This section determines the strain along [001] under uniaxial stress for which the minimum direct gap of NaCl (rock salt) is 4.96 eV within 0.01 eV. All runs use PBEsol in Quantum ESPRESSO. Runs are available at -1, 0, +1 and +2 % and at no intermediate or further settings.

The run at 0 % is the first and gives 5.02 eV. The result is too high. A second run at +2 % is needed to see the direction of the change and gives 4.96 eV. Since this is close enough to 4.96 eV, the search is complete.